Setting the volume per atom of Zr2HfTiO8 (Pm) by adjusting the biaxial strain in the (010) plane

At which biaxial strain in the (010) plane does the volume per atom of Zr2HfTiO8 (Pm) come to 11.368 Å³, within 0.010 Å³? This is determined here with PBE calculations carried out in GPAW. For this question, the available settings are -1.5, -1, -0.5 and 0 %. Runs at any setting in between cannot be made.

The first calculation, at 0 %, gives 11.519 Å³. So far the value is too high. Since stretching a crystal usually gives it more volume, the next setting should lie on the side that corrects this, and −0.5 % was chosen. It gave 11.445 Å³. The last two runs define a straight line that crosses the target at about −1.02 %. Of the available settings, −1 % is closest, and it yields 11.370 Å³. The value now agrees with the target of 11.368 Å³ within the tolerance, and the search is complete after three runs.